**Biaxial strain in the (001) plane needed for a given in-plane stress in HfTi3C2N2 (Pmmm)**

We look for the biaxial strain in the (001) plane that brings the in-plane stress of HfTi3C2N2 (Pmmm) to 5.635 GPa, within 0.600 GPa, using MACE-MPA-0 calculations in MACE 0.3.16. Runs are possible only at the following settings: -1, -0.5, +0.5 and +1 %.

At −0.5 % the first run gives −3.114 GPa. +0.5 % is chosen next, because the value is too low and more stretching needs more tensile stress. It gives 2.959 GPa. A straight line through the last two runs reaches the target at about +0.94 %. The nearest available setting is +1 %, which gives 5.750 GPa. This matches the target of 5.635 GPa within the tolerance, so the search ends after three runs.